# A search for a given mean nearest-neighbour distance among crystals of space group R3m

The goal is a mean nearest-neighbour distance of 1.9661 Å, within 0.0200 Å. There are 11 crystals of space group R3m to choose from, and each is calculated with PET-OMat-S in UPET only when needed.

The following table gives the mean atomic mass, which is known in advance for all candidates:

| candidate | mean atomic mass (u) |
|---|---|
| Nb3CN | 61 |
| Zr4SeS7 | 56 |
| Al3GaSb3P | 68 |
| Hf2Si3Sn2C3 | 71 |
| Ga7As3P4 | 60 |
| ZnSiP2 | 39 |
| BiTe3 | 148 |
| ZnAlAuO4 | 50 |
| MgScGaO4 | 29 |
| BeGeAsP | 47 |
| Si5GeC2 | 30 |

Earlier results for crystals of space group R3m show that those with a higher mean atomic mass mostly have a larger mean nearest-neighbour distance, and this guides the choice.

First, Hf2Si3Sn2C3 is calculated, giving 2.1942 Å.

Too high. A lower mean atomic mass is needed, so ZnAlAuO4 (50 u) is next, giving 1.9715 Å.

That is within the tolerance, so this crystal is the answer, found after two runs.